Here's the question: at which share of Ni replaced by Fe does the density of Ni3C (R-3c) reach 7.66 g/cm³, to within 0.03 g/cm³? We answer it with PET-OMat-S calculations in UPET 0.3.1. Our options for the calculation are 0, 33.3, 66.7, 83.3 and 100 %. Any answer has to be one of these.

The first run, at 33.3 %, gives 7.79 g/cm³. The result is too high. To find out which way to go, we need a second point, taken at 66.7 %, and it comes out at 7.65 g/cm³.

Close enough to 7.66 g/cm³, and the search ends after two runs. Between the runs, an interpolation puts exactly 7.66 g/cm³ at about 64.3 %.